There are 10 crystals that contain zirconium to choose from, and the aim is a band gap of 3.724 eV, within 0.100 eV. Each candidate's band gap is computed separately at the LDA level in CP2K. The calculations start from structures that had been relaxed with PBE. The candidates, together with their mean atomic mass, already known, are set out below.

| candidate | structure | mean atomic mass (u) |
|---|---|---|
| ZrTiGe2 | P-6m2 | 71.09 |
| NaLaZr2O6 | Amm2 | 44.03 |
| ZrCoAs | half-Heusler | 75.03 |
| ZrTiO4 | I-4m2 | 33.85 |
| ZrO2 | I4_1/amd | 41.07 |
| Zr4Co7Ge6 | Im-3m | 71.37 |
| ZrTiO4 | P2/c | 33.85 |
| Zr2Ag | Cmcm | 96.77 |
| Zr2Ni | I4/mcm | 80.38 |
| Na4ZrCO6 | C2 | 24.27 |

In earlier results for crystals that contain zirconium, the mean atomic masses and band gaps have mostly moved in opposite directions, a higher mean atomic mass usually meaning a smaller band gap. The selection follows this pattern.

We begin with NaLaZr2O6, which gives 3.323 eV.

Being too low, the result points towards a lower mean atomic mass. The choice falls on ZrO2 (41.07 u), which gives 3.696 eV.

This is the crystal that was sought, and the search ends after two runs.